Screening of crystals that contain indium for effective electron mass

Which of 15 crystals that contain indium has an effective electron mass of 0.11 mₑ, to within 0.01 mₑ? To answer this, the effective electron mass is calculated for individual candidates in turn, using PBE+D3(BJ) in GPAW. All crystal structures had been relaxed with PBEsol before the present calculations were made.

The candidates and their minimum direct gap, as obtained in earlier calculations, are listed in the table below.

| candidate | minimum direct gap (eV) |
|---|---|
| GaIn3P4 (Pmm2) | 0.82 |
| In3AsP2 (Imm2) | 0.30 |
| InAgGe2O6 (R-3) | 1.11 |
| In2S3 (Cc) | 1.65 |
| AlInO3 (R32) | 2.90 |
| Ga2InAsP2 (Imm2) | 0.78 |
| In4TeSeS2 (Pm) | 1.18 |
| AlGaIn2S6 (Cm) | 1.66 |
| InAlN2 (P3m1) | 1.00 |
| GaInO3 (R-3) | 1.89 |
| AlGaInP3 (P3m1) | 1.18 |
| Al2Ga3InP6 (P-4m2) | 1.50 |
| AlGa2InS6 (R3) | 1.15 |
| Ga2InP3 (I-4m2) | 1.29 |
| Al4GaInSb6 (P3m1) | 0.33 |

Within crystals that contain indium, earlier results show a larger effective electron mass for most of those with a larger minimum direct gap. This serves as a guide in choosing among the candidates. For GaInO3, the first candidate, the calculated effective electron mass is 0.18 mₑ. With the result too high, a candidate with a smaller minimum direct gap is selected, namely Al2Ga3InP6 at 1.50 eV. It yields 0.34 mₑ. Against the expected tendency, Al2Ga3InP6 gives a result further from the target. The minimum direct gap evidently does not determine the outcome on its own, and the search proceeds. Since the result exceeds the target, the next candidate should have a smaller minimum direct gap. This is In3AsP2 (0.30 eV), which gives 0.03 mₑ. A straight line through the last two results puts the target at a minimum direct gap of about 0.61 eV. Of the remaining candidates, Ga2InAsP2 comes nearest (0.78 eV), and it gives 0.07 mₑ. Using a linear estimate from the last two results, the target corresponds to a minimum direct gap of about 1.26 eV. Ga2InP3 is closest with 1.29 eV, and its calculation yields 0.10 mₑ. The crystal sought has thus been found after five runs.